## Adjusting the lattice parameter a of GaSb (zinc blende) by share of Sb replaced by Ge

For GaSb (zinc blende), the task is to locate the share of Sb replaced by Ge that gives a lattice parameter a of 6.116 Å, with a tolerance of 0.006 Å. The runs are done with PBEsol in VASP 6.6.1. We cannot choose the setting freely, because runs are possible only at 0, 6.25, 12.5 and 25 %.

The search begins at 6.25 %, where the value is 6.082 Å. This value lies below the target. One run alone does not tell us in which direction to go, so we try 12.5 % next and obtain 6.052 Å. We moved away from the target, so we turn round and try 0 %, on the other side, which gives 6.116 Å. Since this lies within the tolerance, no further runs are needed. In total the search took three runs.

The runs described above are listed in the next table in the order in which they were made.

| share replaced (%) | a (Å) |
|---|---|
| 6.25 | 6.082 |
| 12.5 | 6.052 |
| 0 | 6.116 |